The mean nearest-neighbour distance of BaF2 (fluorite) depends on the pressure. Target: 2.6205 Å, tolerance 0.0060 Å. Each run is a PBEsol calculation in Quantum ESPRESSO. The run grid is fixed at 0, 4, 8 and 12 GPa. Points between these settings cannot be run.

The first run is at 0 GPa. It gives 2.6698 Å.

The last result was too high. The next step follows because pressure usually brings the atoms closer together. It is 4 GPa, which gives 2.6200 Å.

This is within the tolerance. The search ends after two runs.

Between the runs, the interpolated setting for 2.6205 Å is about 3.96 GPa.